# Searching crystals that contain silicon for a target mean nearest-neighbour distance

Which of 12 crystals that contain silicon has a mean nearest-neighbour distance of 2.508 Å, within 0.040 Å? The mean nearest-neighbour distance is calculated with WC in GPAW 26.7.0, one candidate at a time.

Already available for each candidate is its mean atomic mass, as follows.

<table>
<tr><th>candidate</th><th>mean atomic mass (u)</th></tr>
<tr><td>ZrSi5N8 (F-43m)</td><td>24.6</td></tr>
<tr><td>Pd2Si (P-62m)</td><td>80.3</td></tr>
<tr><td>Nb2CrSi6 (C222)</td><td>45.1</td></tr>
<tr><td>SiN2 (Pa-3)</td><td>18.7</td></tr>
<tr><td>SiO2 (P6_222)</td><td>20.0</td></tr>
<tr><td>SiS2 (rutile)</td><td>30.7</td></tr>
<tr><td>SiSn (zinc blende)</td><td>73.4</td></tr>
<tr><td>Si3Ge (P2_1/m)</td><td>39.2</td></tr>
<tr><td>TaWSi2Ge2 (Cmmm)</td><td>94.4</td></tr>
<tr><td>SiGe (P-6m2)</td><td>50.4</td></tr>
<tr><td>SiGe2Sn (P-4m2)</td><td>73.0</td></tr>
<tr><td>Fe4Co2SiGe (P-4m2)</td><td>55.2</td></tr>
</table>

Earlier results for crystals that contain silicon show that those with a higher mean atomic mass mostly have a larger mean nearest-neighbour distance, and this guides the choice. The first candidate is SiGe, and its mean nearest-neighbour distance comes out as 2.399 Å. The value falls short, so the next candidate has a higher mean atomic mass: Fe4Co2SiGe (55.2 u), giving 2.420 Å. The last two results, joined by a straight line, suggest a mean atomic mass of about 75.3 u. Among the remaining crystals, SiSn at 73.4 u is closest. It gives 2.596 Å. By a straight line through the last two results, the target lies at a mean atomic mass of roughly 64.3 u. Next is SiGe2Sn (73.0 u), with a result of 2.502 Å. This crystal meets the target within the tolerance, which ends the search.